The task is to find the pressure at which the c-axis lattice thermal conductivity at 300 K of LaAlO3 (R-3c) reaches 7.6 W/(m K), within 0.1 W/(m K). Calculations with PET-OMAD-S in UPET 0.3.1 answer it. Only 0, 1.5, 3 and 4.5 GPa can be used. Other settings are not available for runs.

The search starts at 0 GPa. The result is 6.5 W/(m K).
The first run used the setting at one end of the range. Its value was too low. Only settings on one side remain. The next run uses 3 GPa. It gives 7.2 W/(m K).
A straight line through the last two runs reaches the target at about 4.7 GPa. The nearest available setting is 4.5 GPa. It gives 7.6 W/(m K).
That is close enough to 7.6 W/(m K). No further runs are needed.